Task: among 11 crystals that contain zinc, identify one whose effective electron mass is 0.181 mₑ to within 0.010 mₑ. The effective electron mass is obtained with PBEsol+D3(BJ) calculations in GPAW, one crystal at a time. The geometries used here come from relaxations with PBEsol. The candidates and their band gaps, as found in earlier calculations, are given in the table.

```
candidate,structure,band gap (eV)
Mg3Zn4CdO8,Pm,0.9
Zn4SeS3,P-43m,1.8
MgZn2S3,P3m1,2.2
ZnSiN2,R-3m,2.2
Zn3SeS2,I-4m2,1.7
MgZn8CdSe10,Pm,1.2
ZnBeCdTe3,P3m1,1.2
ZnSiO3,C2/m,2.8
MgZn2Te3,P3m1,1.3
ZnF2,rutile,3.4
MgZn2Se3,P3m1,1.4
```

We are guided by earlier results for crystals that contain zinc: where the band gap is larger, the effective electron mass is mostly larger as well. We begin with MgZn2Se3, which gives 0.112 mₑ. Since the value falls short of the target, we choose a larger band gap: Zn4SeS3 (1.8 eV), which gives 0.151 mₑ. The value is too low. Moving to a larger band gap, MgZn2S3 (2.2 eV) gives 0.183 mₑ. We have found the crystal matching 0.181 mₑ, after three runs.